For SiGe (Pmma), the biaxial strain in the (100) plane was sought at which the in-plane stress equals 3.48 GPa, within 0.30 GPa. The answer was obtained from GFN1-xTB calculations in tblite. The settings at which runs are possible are limited to -2.4, -1.2, +1.2 and +2.4 %.

The first run, at -2.4 %, gave -3.47 GPa. It is known that more stretching needs more tensile stress. With the current value too low, the search was therefore moved to +1.2 %, where 1.76 GPa was found. A linear estimate from the last two runs puts the target at about +2.4 %, so the nearest setting available, +2.4 %, was used next. It gave 3.37 GPa. With this result the target of 3.48 GPa is reached within the tolerance, and the search was ended after three runs.